Aim of this series: the pressure giving Cs2PdC2 (P-3m1) a mean nearest-neighbour distance of 2.2089 Å within 0.0020 Å, found from runs with PET-OMat-S in UPET 0.3.1. Only the settings 0, 0.5, 1 and 2 GPa were available for runs.

Run 1 was made at 0 GPa and gave 2.2580 Å. The value so far was too high. Since pressure usually brings the atoms closer together, the next run used 0.5 GPa, on the side this pointed to, and gave 2.2441 Å. Fitting a straight line to the last two runs gave about 1.77 GPa. The closest setting on hand, 2 GPa, was run next and gave 2.2085 Å. The result lay within the tolerance, so the search stopped there.